We looked for a maximum gap near the Fermi level of 0.58 eV, within 0.06 eV, among 14 point defects in crystals that contain silicon. One candidate at a time was calculated with r2SCAN in GPAW 26.7.0. Earlier calculations provide the change in volume per atom for every candidate. These values are given in the following table.

| candidate | crystal structure | defect | change in volume (%) |
|---|---|---|---|
| Si2GeN4 | Imma | S-doped, cell of 28 atoms | 5.250 |
| Si7Ge | P-43m | Sn-doped, cell of 32 atoms | 1.468 |
| Si5Ge3 | P-43m | 5% In | 1.868 |
| ZnBeSi2As4 | I-4 | Hg-doped, cell of 32 atoms | 1.568 |
| SiC | zinc blende | B-doped, cell of 32 atoms | −2.017 |
| Si2GeSn | R3m | As-doped, cell of 28 atoms | −0.867 |
| Si3Bi2O9 | P6_3/m | Se-doped, cell of 28 atoms | 8.815 |
| Ru4Si3Ge | R3 | Ga-doped, cell of 32 atoms | −0.116 |
| Si2PbC3 | P6_3mc | N-doped, cell of 36 atoms | −0.066 |
| SiS2 | I-42d | 25% As | 2.568 |
| SiGe7 | P3m1 | 3.57% Ga | 0.015 |
| Mg2Si | antifluorite | As-doped, cell of 24 atoms | −0.032 |
| SiGe4 | C2/m | 16.7% As | 1.246 |
| Si5Ge | Cm | 25% Sb | 1.660 |

In earlier results for point defects in crystals that contain silicon, crystals whose change in volume per atom is larger mostly have a larger maximum gap near the Fermi level. We rely on this trend when selecting candidates. The first candidate was Se-doped Si3Bi2O9, with a maximum gap near the Fermi level of 3.53 eV. The value was too high. The next candidate, As-doped Mg2Si, has a smaller change in volume per atom of −0.032 %, and it gave 0.24 eV. A straight line through the last two results puts the target at a change in volume per atom of about 0.882 %. Of the remaining candidates, SiGe4 with 16.7% As comes nearest, at 1.246 %, and it gave 0.48 eV. A linear estimate based on the last two results points to a change in volume per atom of about 1.778 %. The next candidate was therefore Si5Ge3 with 5% In, at 1.868 %, which gave 0.61 eV. It is therefore the crystal that was looked for. The search required four runs.